The question is which biaxial strain in the (001) plane gives CoSi2 (fluorite) a density of 4.913 g/cm³, to within 0.005 g/cm³. I answered it with PBE calculations in VASP. Runs are only available at -1.5, -0.75, 0, +0.75 and +1.5 %.

At 0 % the result is 4.970 g/cm³. Stretching a crystal usually lowers its density. With the current value too high, that points to +1.5 %, and the run there gives 4.914 g/cm³. That is close enough, so the search stops after two runs.